# Searching films that contain tellurium for a wanted electron affinity

Let's search 11 films that contain tellurium for one whose electron affinity comes to 2.51 eV, within 0.06 eV, calculating one candidate at a time with HSE06@PBE in GPAW. For the structures, we used ones already relaxed with r2SCAN, a separate method from the one used here. Here is the band gap for every candidate, taken from earlier calculations:

| candidate | crystal structure | film | band gap (eV) |
|---|---|---|---|
| MgPbTeSe(11-20) | R3m | 4.3 Å | 2.57 |
| Ca2TeSe(11-20) | R3m | 9.5 Å | 3.20 |
| Zn5HgTe6(010) | Cm | 6.5 Å | 2.22 |
| MgCdTe2(11-20) | P3m1 | 9.2 Å | 2.75 |
| Cs2Te3(110) | Cmc2_1 | 6.9 Å | 1.87 |
| MgHgTeSe(11-20) | R3m | 6.7 Å | 2.15 |
| BaTeS2(100) | P-42_1m | 3.6 Å | 1.78 |
| Ga2Te5(100) | I4/m | 11.8 Å | 1.71 |
| GaTlTe2(100) | I4/mcm | 8.4 Å | 1.33 |
| Cd3TeSe2(110) | Cmc2_1 | 8.7 Å | 2.20 |
| Pb4TeSeS2(100) | C2/m | 14.1 Å | 1.68 |

Here is what guides the choice: among films that contain tellurium, a larger band gap mostly goes with a smaller electron affinity, going by earlier results. The first candidate is MgCdTe2(11-20), and it gives 3.34 eV. That is too high, so a crystal with a larger band gap comes next: Ca2TeSe(11-20), with a band gap of 3.20 eV. It gives 2.50 eV. So this is the crystal we were looking for.